The share of I replaced by Br is sought at which CsSnI3 (cubic perovskite) has a volume per atom of 43.983 Å³ (tolerance 0.400 Å³). Runs are done with PET-OMat-S in UPET 0.3.1. Only 0, 33.3, 66.7 and 100 % are available as settings for the runs.

At 0 %, the first calculation yields 49.958 Å³.

Setting 66.7 % was chosen next. The first run, at the end of the available range, had given a value above the target, which leaves only settings on one side. The run with 66.7 % gives 43.990 Å³.

The search ends here, since the result is close enough to the target. Total: two runs.